## TaNb3 (Fm-3m): finding the biaxial strain in the (001) plane that gives a chosen mean nearest-neighbour distance

The question here is at which biaxial strain in the (001) plane the mean nearest-neighbour distance of TaNb3 (Fm-3m) reaches 2.842 Å, within 0.002 Å. We answer it with PBEsol calculations in GPAW. The available settings for this search are -2, -1, 0, +1 and +2 %, so the answer has to be taken from these alone.

A first calculation at 0 % gives a value of 2.834 Å. With the value too low, the choice of the next setting follows from the fact that stretching a crystal usually moves its atoms apart. Accordingly, +1 % is tried next, and it yields 2.843 Å. The result is close enough to the target of 2.842 Å, and the search stops after two runs. If the runs are interpolated, 2.842 Å itself corresponds to roughly +0.89 %.